The task is to find which of 13 films that contain titanium has a density of states near the Fermi level of 0.942 states/eV per atom, within 0.030 states/eV per atom. We calculate the density of states near the Fermi level one candidate at a time with PBE in VASP.

We already know the mean nearest-neighbour distance of each candidate from earlier calculations, listed here.

```
candidate       crystal structure                     film  mean nearest-neighbour distance (Å)
TiCo(110)               CsCl type                    4.2 Å                                2.385
Ti5Al9Co6(100)                  –  10 Å, Co at the surface                                2.501
Hf2TiVSi4(100)                  –    7 Å, V at the surface                                2.488
TiTa3(010)                   Cmmm                    4.7 Å                                2.680
Ti2CN(10-10)                P-3m1                    7.8 Å                                2.084
Ti2SnC(11-20)            P6_3/mmc                    6.3 Å                                2.255
ZrTiC2(11-20)                R-3m                    8.0 Å                                2.157
TiSb2(101)                 I4/mcm                    4.4 Å                                2.788
TiRuSi(001)                  Pnma                    3.6 Å                                2.426
TiAlAs(010)                  Fdd2                    6.7 Å                                2.617
TiC(110)                rock salt                   15.3 Å                                2.126
TiMo4(010)                   Fmmm                    6.8 Å                                2.689
TiTaN(100)                   Cmmm                   10.5 Å                                2.087
```

For films that contain titanium, earlier results link a larger mean nearest-neighbour distance to a higher density of states near the Fermi level in most cases, and the search follows this trend. The search begins with TiMo4(010). Its density of states near the Fermi level comes out at 1.209 states/eV per atom. To bring the value down, we pick a crystal with a smaller mean nearest-neighbour distance, Ti5Al9Co6(100) at 2.501 Å. It gives 0.952 states/eV per atom. This crystal meets the target of 0.942 states/eV per atom, so the search ends after two runs.